You want to know what pressure brings the density of Al4NiRhMo2 (R-3m) to 7.572 g/cm³, give or take 0.020 g/cm³. I find out with LDA in SIESTA. I can run the calculations at 0, 4, 8 and 12 GPa and at no other settings.

Starting at 0 GPa, I get a value of 7.155 g/cm³. So far the value comes out too low. I choose 4 GPa next because pressure raises the density, and it gives 7.303 g/cm³. Going by a straight line through the last two points, the target lies at about 11.3 GPa. So I take 12 GPa, the nearest setting, which gives 7.572 g/cm³. This lies within the tolerance, so I stop the search.